Searching crystals of four elements for a target effective electron mass

Which of 11 crystals of four elements has an effective electron mass of 0.11 mₑ, within 0.02 mₑ? The effective electron mass is calculated with r2SCAN in VASP, one candidate at a time.

Known band gaps of the candidates, from earlier calculations:

| candidate | structure | band gap (eV) |
|---|---|---|
| AlGa2In3Sb6 | Cm | 0.299 |
| Ca2ScTaO6 | Fm-3m | 3.711 |
| YSc3In2N6 | Amm2 | 1.217 |
| MgGeSbAs | P-4 | 0.860 |
| Rb2Li2Br2O | I4/mmm | 2.471 |
| HfGe2SnO8 | I-4 | 3.158 |
| MgZnTeSe | P3m1 | 1.003 |
| CaMg2S3O12 | P6_3/m | 6.643 |
| TiGe2SnO6 | Fm-3m | 2.186 |
| CaHf2PbO6 | P4/mmm | 3.534 |
| GaIn4AsP4 | R3m | 0.487 |

Among crystals of four elements, a larger band gap has mostly gone with a larger effective electron mass in earlier results, and the choice follows this.

The first candidate is GaIn4AsP4, with an effective electron mass of 0.08 mₑ. The result is too low. MgGeSbAs, with the larger band gap of 0.860 eV, follows and gives 0.10 mₑ. This is the crystal sought. The search took two runs.